At which shear strain between [010] and [100] does the mean nearest-neighbour distance of Nb2AsP (Imm2) come to 2.5130 Å, within 0.0010 Å? The search answers this with PBEsol calculations in VASP. Calculations are available only at 0, +1.5, +3 and +4.5 %.

At +1.5 %, the first run gives 2.5329 Å.

The result is too high. A single run cannot show the direction. The next run is at +3 %, and it gives 2.5244 Å.

A straight line through the last two runs reaches the target at about +5.0 %. The nearest available setting is +4.5 %. It gives 2.5125 Å.

The result matches the target of 2.5130 Å within the tolerance. No further run is needed.